The search covers 10 crystals of three elements, with a target band gap of 2.2 eV and a tolerance of 0.2 eV. Calculations are made with PBE in GPAW, one candidate at a time.

For each candidate, the mean nearest-neighbour distance from previous calculations is shown in the table below.

| candidate | mean nearest-neighbour distance (Å) |
|---|---|
| In4As3P (Cm) | 2.63 |
| CdPbTe2 (R-3m) | 3.12 |
| RbAlH4 (I-4m2) | 1.86 |
| KNaSe (Pnma) | 3.08 |
| Tl3AsSe3 (R3m) | 2.75 |
| K2MgF4 (I4/mmm) | 2.21 |
| SrAlGa3 (I-4m2) | 2.77 |
| TiTaC2 (R-3m) | 2.20 |
| SrSnTe3 (P6_3/mmc) | 3.19 |
| Zr3Si3N8 (P-6) | 1.84 |

Earlier results for crystals of three elements show that those with a larger mean nearest-neighbour distance mostly have a smaller band gap. This is used to guide the choice of candidates.

1. A band gap of 0.0 eV is obtained for In4As3P, the first candidate.
2. The result is too low. TiTaC2, whose mean nearest-neighbour distance is smaller at 2.20 Å, follows and gives 0.0 eV.
3. Too low. A smaller mean nearest-neighbour distance is chosen next, that of Zr3Si3N8 (1.84 Å), which yields 2.1 eV.

The search among the crystals ends here, since this one fulfils the condition.